Target: a strain normal to the plane of 2.27 % for Cd2HgF6 (P-3m1), to within 0.50 %. Variable: biaxial strain in the (0001) plane. Calculations: PBEsol, GPAW. Calculations are available only at -3, -1.5, +1.5 and +3 %.

The search begins at +3 % with a result of -3.99 %. The result is too low. The next setting, -1.5 %, was taken on the side indicated by the fact that a crystal that is stretched in a plane usually gets thinner across it. It gave 2.33 %. This satisfies the tolerance for the target value 2.27 %, and the search ends after two runs. Exactly 2.27 % corresponds, by interpolation between the runs, to about -1.46 %.